This search looks for a minimum direct gap of 2.43 eV, within 0.10 eV, among 11 crystals that contain zinc. Each candidate is calculated in turn with LDA (VWN) in FLEUR MaX-R8.1. All structures had been relaxed with PBEsol before these calculations.

We list the candidates together with their known mean atomic masses.

| candidate | structure | mean atomic mass (u) |
|---|---|---|
| ZnCd2Se3 | P3m1 | 87.9 |
| Zn2TeSe | R3m | 84.3 |
| ScZnGaO4 | R3m | 34.9 |
| ZnF2 | rutile | 34.5 |
| ZnIn2S4 | spinel | 60.5 |
| ZnSnBr6 | R-3 | 82.9 |
| CaZn2P2 | P-3m1 | 46.6 |
| Zn5PbS6 | P3m1 | 60.5 |
| ZnSe | zinc blende | 72.2 |
| Mg2ZnO3 | I4/mmm | 27.0 |
| MgZnO2 | C2/m | 30.4 |

Among crystals that contain zinc, those with a higher mean atomic mass mostly have a smaller minimum direct gap, according to earlier results. The search uses this trend.

Our first candidate, Zn2TeSe, yields 0.39 eV.

Since the value is below the target, we try CaZn2P2, with a lower mean atomic mass of 46.6 u. This gives 0.92 eV.

This falls short of the target. The next candidate has a lower mean atomic mass. We choose Mg2ZnO3, with 27.0 u, which yields 3.35 eV.

Fitting a straight line to the last two results gives a mean atomic mass of about 34.4 u. Of the candidates left, ZnF2 lies closest with 34.5 u. The calculation returns 3.38 eV.

ZnF2 does not follow the trend. Its result moves away from the target, so the mean atomic mass is not the sole guide. The search goes on. Since the value is above the target, we try ScZnGaO4, with a higher mean atomic mass of 34.9 u. This gives 2.39 eV.

With this result inside the tolerance, the search identifies this crystal and stops.